To find out which strain along [1-100] under uniaxial stress gives Zr2Ti3N5 (R-3m) a transverse strain of -0.27 %, within 0.05 %, we carry out a series of PBE calculations in VASP. Calculations are available only at the following settings: -2, -1, +1 and +2 %.

We begin at -2 % and obtain 0.52 %. With the result too high, we can rely on a simple physical fact: a crystal that is stretched in one direction usually shrinks across it. The setting that this suggests next is -1 %, and it gives 0.26 %.

Following a straight line through the previous two results leads to about +1.0 %, so the next run is at +1 %. It gives -0.25 %. With that, the target is met within the tolerance, and the search ends.

For reference, all of the runs discussed so far are collected in the following table in the order in which they were made.

| strain (%) | transverse strain (%) |
|---|---|
| -2 | 0.52 |
| -1 | 0.26 |
| 1 | -0.25 |